I looked for a crystal with an elastic constant C11 of 69 GPa, within 6 GPa, among 11 crystals that contain copper, working through them one at a time with MACE-MPA-0 in MACE. Each candidate's volume per atom was already available from earlier calculations, and the table below lists them.

```
candidate,structure,volume per atom (Å³)
YCuO2,R-3m,15.9
CuRh,WC type,13.3
Cu4Te2SeS,P3m1,22.5
Hf2FeCuO6,R3,11.9
Al2NiCuRu,I4mm,13.0
CoCuSi4,R-3m,13.8
CaNiCuP2,I-4m2,15.0
YCu,CsCl type,21.3
BaCu2B2O6,I4/mcm,14.8
NiCu,P4/mmm,11.5
TiCu,R-3m,14.5
```

For crystals that contain copper, earlier results show the volume per atom and elastic constant C11 mostly move in opposite directions: where the volume per atom is larger, the elastic constant C11 is mostly lower. That guided the choice.

1. I started with TiCu, whose elastic constant C11 came out at 160 GPa.
2. Since the result was above the target, I moved to YCuO2, with a larger volume per atom of 15.9 Å³, and got 172 GPa.
3. The result for YCuO2 moved away from the target, against the rule of thumb, so the volume per atom is clearly not all that counts. I carried on with the search from there. Since the result was above the target, I moved to YCu, with a larger volume per atom of 21.3 Å³, and got 108 GPa.
4. Being too high, the result pointed to a crystal with a larger volume per atom. That was Cu4Te2SeS, at 22.5 Å³, with a result of 67 GPa.

That matches 69 GPa, so this crystal is the one the search was after.